# Picking out one of the crystals of space group Cm that contain arsenic by its minimum direct gap

Among 9 crystals of space group Cm that contain arsenic, we look for one with a minimum direct gap of 0.45 eV, within 0.06 eV. We calculate candidates one by one with LDA in SIESTA 5.4.2. r2SCAN supplies the relaxed structures on which these calculations rest.

The mean atomic mass is known for all candidates. The table collects it.

| candidate | mean atomic mass (u) |
|---|---|
| Al4Ga2Sb5As | 77.6 |
| Al7Sb4As3 | 64.3 |
| Al2InBAs4 | 59.9 |
| B6AsN5 | 17.5 |
| AlIn3AsP3 | 67.4 |
| Al5Ga3Sb4As4 | 70.7 |
| BaSrAs2O6 | 47.1 |
| Al5Ga3As4P4 | 48.0 |
| Al4Ga2AsP5 | 39.8 |

Among crystals of space group Cm that contain arsenic, a higher mean atomic mass mostly goes with a smaller minimum direct gap, according to earlier results. This guides our next pick. First we calculate AlIn3AsP3, which gives a minimum direct gap of 0.83 eV. The value is too high. Next comes Al4Ga2Sb5As, whose mean atomic mass of 77.6 u is higher, and it gives 0.42 eV. So this is the crystal we want. The search takes two runs in total.